# Which of the crystals of space group P4/nmm that contain bismuth has the wanted density?

The question here is which of 12 crystals of space group P4/nmm that contain bismuth reaches a density of 8.612 g/cm³, give or take 0.100 g/cm³. We calculated the density one candidate at a time, using r2SCAN in GPAW 26.7.0. The table below lists the mean atomic mass of each candidate, which we already know.

| candidate | mean atomic mass (u) |
|---|---|
| InBi | 162 |
| KMnBi | 101 |
| NaMnBi | 96 |
| LiLaBi2 | 141 |
| CuBiTeO | 104 |
| CsMnBi | 132 |
| MgHgBi | 145 |
| LiBeBi | 75 |
| CsZnBi | 136 |
| KMgBi | 91 |
| InAuBi | 174 |
| RbMnBi | 116 |

Our choice was guided by earlier results for crystals of space group P4/nmm that contain bismuth, where those with a higher mean atomic mass mostly also have a higher density.

1. We started with NaMnBi, which gives 6.058 g/cm³.
2. This is too low, so next we tried a crystal with a higher mean atomic mass: CsZnBi, whose mean atomic mass is 136 u. It gives 6.279 g/cm³.
3. The result is too low. InAuBi, with a mean atomic mass of 174 u, is a candidate with a higher mean atomic mass, and it gives 10.899 g/cm³.
4. A linear estimate based on the last two results gives a mean atomic mass of about 155 u. Of the remaining crystals, InBi is closest at 162 u, and its result is 8.572 g/cm³.

So this is the crystal we were looking for.